This section describes a search among 11 crystals of the CsCl type for a maximum zone-centre phonon frequency without LO shift of 237 cm⁻¹, within a tolerance of 7 cm⁻¹. Each candidate was calculated in turn with PBE as implemented in VASP 6.6.1.

The following table lists the volume per atom of each candidate, taken from earlier calculations.

| candidate | volume per atom (Å³) |
|---|---|
| CsI | 50.92 |
| ZnNi | 12.12 |
| FePd | 14.18 |
| NbW | 16.98 |
| NbMo | 16.81 |
| KBr | 32.99 |
| RuGe | 14.00 |
| InSb | 27.55 |
| TiFe | 12.86 |
| HfIn | 22.05 |
| BaCd | 38.47 |

For crystals of the CsCl type, earlier results indicate that the maximum zone-centre phonon frequency without LO shift is mostly lower where the volume per atom is larger. The choice of candidates follows this trend.

The search begins with NbW. Its maximum zone-centre phonon frequency without LO shift is 228 cm⁻¹.

The result falls short of the target, which points to a crystal with a smaller volume per atom. For FePd, with 14.18 Å³, the value is 168 cm⁻¹.

The rule of thumb fails for FePd, whose result lies further from the target. The volume per atom alone does not determine the outcome, so we proceed with further candidates. Since the result is too low, we moved to a smaller volume per atom and calculated ZnNi (12.12 Å³), obtaining 235 cm⁻¹.

That matches the target of 237 cm⁻¹, so this is the crystal sought, found after three runs.